At which thickness of a film with (11-20) faces does the density of states near the Fermi level of VN (WC type) reach 0.629 states/eV per atom, within 0.010 states/eV per atom? Calculations with PBEsol in Quantum ESPRESSO answer this. The possible settings are 5.4, 6.8, 8.1 and 9.5 Å, and no others.

Starting at 9.5 Å, we obtain 0.534 states/eV per atom.

Since the first run was already at an end of the range and came out too low, all remaining settings lie on one side. 8.1 Å is next and gives 0.623 states/eV per atom.

The result is within tolerance, which ends the search after two runs.